Candidates: 12 crystals that contain vanadium. Target: a formation energy of −2.1362 eV/atom, within 0.0500 eV/atom. Method PBE+D3(BJ), code GPAW 26.7.0, one candidate per run.

From earlier calculations, the volume per atom values are as follows.

| candidate | volume per atom (Å³) |
|---|---|
| VMoS4 (P-3m1) | 16.9 |
| VAlAs2I2 (Amm2) | 25.2 |
| VW3Se3S5 (P3m1) | 18.1 |
| VSnSe2S2 (P-3m1) | 20.9 |
| TaVMo2O11 (R3m) | 14.9 |
| HfVSe3S (Pm) | 20.9 |
| ZrVS4 (P-6m2) | 19.0 |
| VSeS (P-3m1) | 18.0 |
| V2Se2S (P-3m1) | 22.7 |
| NbVSe4 (P-6m2) | 20.3 |
| Zr3VS8 (P2/m) | 20.3 |
| VBiTe4 (Pmn2_1) | 28.6 |

Among crystals that contain vanadium, a larger volume per atom mostly goes with a higher formation energy, according to earlier results. The search uses this.

For Zr3VS8, the first candidate, the formation energy comes out as −1.4546 eV/atom. To bring the value down, TaVMo2O11 is taken next, with a smaller volume per atom of 14.9 Å³. It gives −2.1615 eV/atom. The target value −2.1362 eV/atom is met by this crystal, and the search stops.